The task is to find the pressure at which LiBiO3 (R-3c) has a band gap of 0.86 eV, within 0.01 eV, using revTPSS calculations in VASP 6.6.1. Not every setting is open to calculation. Runs can be carried out at 0, 2.5, 5 and 7.5 GPa only.

The first run, at 0 GPa, gives 0.72 eV. With the first run at a limit of the range and its value too low, the remaining candidates all lie on one side. Trying 2.5 GPa next gives 0.79 eV. The last two points, joined by a straight line, suggest about 5.0 GPa. Taking the nearest setting, 5 GPa, the result is 0.86 eV. That is within the tolerance, so the search ends after three runs.